The task is to find the biaxial strain in its plane at which CdPSe3 (single layer) has a film height of 3.565 Å, to within 0.005 Å. The film height is calculated with PBEsol in CP2K. Keep in mind that the crystal can be computed at 0, +1, +2 and +4 % only.

At 0 %, the first calculation gives 3.573 Å. Next comes +1 %, which gives 3.550 Å. It is chosen because the first run, made at the extreme setting, gave a value that was too high, so only settings on the opposite side are left to try. Between the neighbouring settings 0 % and +1 % the result passes the target of 3.565 Å, but neither of them lands within the tolerance. Of the two, 0 % comes closest, giving 3.573 Å. Drawing a straight line between the two results, the target would be reached at about +0.3 %.